Which of the 10 films with (010) faces has an electron affinity of 3.98 eV, within 0.09 eV? We calculate the electron affinity of one candidate after another with PW91 in SIESTA. All structures had been relaxed with PBEsol before the properties were calculated with a different method. From earlier calculations, the band gap of each candidate is already known, and the values are listed below.

```
candidate         crystal structure                   film  band gap (eV)
Al2GaIn2As5(010)                 Cm                  4.1 Å            1.8
Y2ScGaN4(010)                    Cm                  6.5 Å            1.4
TiSiN2O(010)                     Cc                 11.6 Å            1.8
AlGaS3(010)                    C2/m                  3.6 Å            1.5
Si2N2O(010)                  Cmc2_1                 11.0 Å            3.1
Li2NbSbO6(010)                 Amm2                 10.0 Å            1.2
PbCO3(010)                        –  8 Å, O at the surface            3.5
V2O5(010)                      Pmmn                 17.5 Å            1.0
GaInN2(010)                      Cm                  6.7 Å            1.0
Si7Sn(010)                     Cmm2       19.0 Å, H-capped            0.4
```

Earlier results for films with (010) faces show that those with a larger band gap mostly have a smaller electron affinity, and we use this to guide the choice of the next candidate.

1. TiSiN2O(010) is calculated first, and its electron affinity is 3.23 eV.
2. As this falls short, the next choice is Li2NbSbO6(010), whose band gap of 1.2 eV is smaller, and its result is 6.23 eV.
3. The value is too high. A larger band gap should help, so we take AlGaS3(010), whose band gap is 1.5 eV, and obtain 3.98 eV.

This crystal satisfies the target of 3.98 eV, which ends the search.